Which of 12 films with (010) faces has a net spin moment per atom of 0.235 μB, within 0.050 μB? The net spin moment per atom is calculated with PBEsol in SIESTA 5.4.2 for one candidate at a time. For each candidate, the density of states near the Fermi level is already available from earlier calculations. Values are listed below.

| candidate | crystal structure | film | DOS within 0.2 eV of the Fermi level (states/eV per atom) |
|---|---|---|---|
| Hf2V2SeO7(010) | – | 13 Å, Se at the surface | 0.6 |
| FeCoNi(010) | Imm2 | 8.8 Å | 1.2 |
| Zr4CrN5(010) | Immm | 9.0 Å | 0.3 |
| FeB4(010) | Pnnm | 7.9 Å | 0.3 |
| Fe3Co5W2(010) | – | 10 Å, W at the surface | 1.3 |
| FeNiF4(010) | Cmmm | 10.1 Å | 0.9 |
| TiRuO4(010) | Cmmm | 13.2 Å | 0.5 |
| Sr3Fe2O5(010) | Immm | 5.7 Å | 0.4 |
| Ni3Pd(010) | P2_1/m | 3.6 Å | 1.7 |
| CrPbO4(010) | Cmmm | 13.4 Å | 0.4 |
| MnW(010) | Cmmm | 10.7 Å | 1.0 |
| TaVO4(010) | Cmmm | 10.0 Å | 0.5 |

Guide for the choice: in earlier results on films with (010) faces, those with a higher density of states near the Fermi level mostly had a larger net spin moment per atom. Starting with Fe3Co5W2(010), the calculation gives 1.277 μB. A candidate with a lower density of states near the Fermi level should bring the value down. The next one is CrPbO4(010), whose density of states near the Fermi level is 0.4 states/eV per atom, and it gives 0.318 μB. Above target. Zr4CrN5(010), whose density of states near the Fermi level is lower at 0.3 states/eV per atom, gives 0.268 μB. This crystal matches the target of 0.235 μB. The search ends after three runs.